Which share of Se replaced by S yields a volume per atom of 23.17 Å³ (within 0.10 Å³) for InSe (rock salt)? We answer with PET-MAD-S 1.6 calculations in UPET. The set of possible settings consists of 0, 25, 50, 75 and 100 % and nothing in between.

We start at 0 % and obtain 25.23 Å³.

The run at the extreme setting returns a value above the target. This leaves settings on one side only, and the next candidate there is 50 %. It yields 23.87 Å³.

Through the last two results, a straight line hits the target near 76 %. At 75 %, the nearest setting we can use, we get 23.16 Å³.

With this run the target 23.17 Å³ is met within the tolerance. The search is complete after three runs.